# Finding a crystal with a target longitudinal speed of sound among crystals that contain bismuth

The aim is to find which of 11 crystals that contain bismuth has a longitudinal speed of sound of 2.72 km/s within 0.07 km/s. Calculations with SevenNet-0 in SevenNet treat the candidates one after the other.

Earlier calculations give the following values of volume per atom for the candidates.

<table>
<tr><th>candidate</th><th>structure</th><th>volume per atom (Å³)</th></tr>
<tr><td>La2AlBiO6</td><td>R-3</td><td>14.250</td></tr>
<tr><td>NaBiTe2</td><td>R-3m</td><td>33.469</td></tr>
<tr><td>In2Co3Bi2</td><td>C2/m</td><td>19.232</td></tr>
<tr><td>MnBiS2Cl</td><td>C2/m</td><td>22.857</td></tr>
<tr><td>TaPb2BiO6</td><td>R-3</td><td>15.643</td></tr>
<tr><td>NiBi2</td><td>C2/m</td><td>23.941</td></tr>
<tr><td>SrCaBi</td><td>I4/mmm</td><td>37.061</td></tr>
<tr><td>La2PdPtBi2</td><td>R3m</td><td>28.276</td></tr>
<tr><td>HfPtBi</td><td>I4mm</td><td>23.101</td></tr>
<tr><td>La4BiSb</td><td>I4mm</td><td>33.653</td></tr>
<tr><td>ScTiBi2O6</td><td>R3</td><td>13.429</td></tr>
</table>

The choice of candidates follows a trend seen in earlier results for crystals that contain bismuth. In these, a larger volume per atom usually comes with a lower longitudinal speed of sound.

La2PdPtBi2 comes first, with a calculated longitudinal speed of sound of 3.22 km/s.

The value exceeds the target. We therefore choose NaBiTe2, whose volume per atom is larger at 33.469 Å³, and obtain 2.70 km/s.

This makes it the crystal sought, and the search stops here.